## Finding the biaxial strain in the (100) plane that gives NbVO4 (I-4m2) a chosen volume per atom

The aim is to find the biaxial strain in the (100) plane at which the volume per atom of NbVO4 (I-4m2) reaches 11.651 Å³, within 0.010 Å³. Calculations with LDA in SIESTA answer this. Only the settings -0.5, 0, +0.5 and +1 % are accessible in the calculations.

The first run, at +1 %, gives 11.743 Å³. The value obtained so far was too high. It is known that stretching a crystal usually gives it more volume. The next run therefore used 0 %, on the side this points to. It gave 11.629 Å³. The runs at 0 % and +1 % enclose the target. The intermediate setting +0.5 % gives 11.680 Å³. The target of 11.651 Å³ lies between the results for 0 % and +0.5 %. These two settings are neighbours among those available. Neither result lies within the tolerance. The closer of the two is 0 %, with 11.629 Å³. A straight line between the two results reaches the target at about +0.22 %.